For AlGaPN (Pmm2), we searched for the biaxial strain in the (001) plane at which the volume per atom equals 15.284 Å³ to within 0.020 Å³, using SevenNet-l3i5 as implemented in SevenNet. Only the settings -2, -1, 0, +1 and +2 % are accessible in these calculations.

The first run, at 0 %, gives 15.194 Å³. Our value is too low. We know that stretching a crystal usually gives it more volume, so the next setting to try is +2 %, and it yields 15.380 Å³.

A straight line through the last two runs reaches the target at about +1.0 %. The nearest available setting is +1 %, which gives 15.294 Å³. This is within the tolerance of the target, and the search ends here.

The following table gives the complete list of runs, kept in the order in which they were done.

```
strain (%),volume per atom (Å³)
0,15.194
2,15.380
1,15.294
```